The task is to find, among 12 films with (100) faces that contain nitrogen, a crystal whose surface energy is 0.43 J/m², allowing a deviation of 0.07 J/m². We calculate the candidates one after another with PBEsol in Quantum ESPRESSO. The table below lists the mean nearest-neighbour distance of each candidate, as known from earlier calculations.

```
candidate        crystal structure    film  mean nearest-neighbour distance (Å)
MgGaN(100)                  P4/nmm   4.8 Å                                1.916
Ti2Mo2CN(100)                I-4m2   4.2 Å                                2.014
Al2GaN3(100)                Cmc2_1   9.4 Å                                1.853
Ga2PN(100)                  Pmn2_1   5.2 Å                                1.999
MgSiN2(100)                 Pna2_1   5.3 Å                                1.745
LiSiNO(100)                 Pca2_1  10.4 Å                                1.697
ZrBN2Cl(100)                 I-4m2   7.8 Å                                1.731
Sc5InN6(100)                  C2/m   4.8 Å                                2.195
YScInN3(100)                  C2/m   9.8 Å                                2.149
Li2CN2(100)                 I4/mmm   5.5 Å                                1.537
La3Ni2B2N3(100)             I4/mmm   5.6 Å                                1.941
TiMoN(100)                   I-4m2   4.2 Å                                2.025
```

To choose among the candidates, we can draw on earlier results for films with (100) faces that contain nitrogen. In these, crystals with a larger mean nearest-neighbour distance mostly have a higher surface energy.

1. Our starting candidate is YScInN3(100), whose surface energy is found to be 2.27 J/m².
2. Because this is too high, the next run is for LiSiNO(100), a crystal with a smaller mean nearest-neighbour distance (1.697 Å). It yields 1.67 J/m².
3. We are above the target, so we look for a smaller mean nearest-neighbour distance. The choice falls on Li2CN2(100), with 1.537 Å, which gives 0.39 J/m².

This crystal meets the target within the tolerance, which concludes the search.